### Crystals of space group Amm2: selection by Young's modulus

Among 13 crystals of space group Amm2, one with a Young's modulus of 129 GPa (tolerance 10 GPa) is sought. Candidates are calculated one by one using PET-OMat-S in UPET 0.3.1. Earlier calculations give the following values of mean nearest-neighbour distance for the candidates.

```
candidate,mean nearest-neighbour distance (Å)
In12FeOs3,2.6746
Co3Pd2RuSi3,2.3330
Zr2VIr3Si3,2.5309
Hf4TiCrC2N4,2.1634
ZnCdCu4Pb2Te8,2.6612
Ba2ZrTiO6,2.1443
TiAl4Mo,2.6766
CuAuPt4Sn2,2.7804
CoNiB2,1.9453
Fe3Ni5Pt4,2.5479
W2Si3Ge,2.6284
NbWSi4,2.5970
GaB3Sb4,2.3468
```

In earlier results for crystals of space group Amm2, mean nearest-neighbour distances and Young's moduli mostly moved in opposite directions: a larger mean nearest-neighbour distance, a lower Young's modulus. This trend guides the selection here.

CuAuPt4Sn2 is calculated first and gives 86 GPa.

Since the result is below target, In12FeOs3 is chosen for its smaller mean nearest-neighbour distance of 2.6746 Å. It gives 124 GPa.

The value agrees with 129 GPa within tolerance, which identifies this crystal as the one being searched for.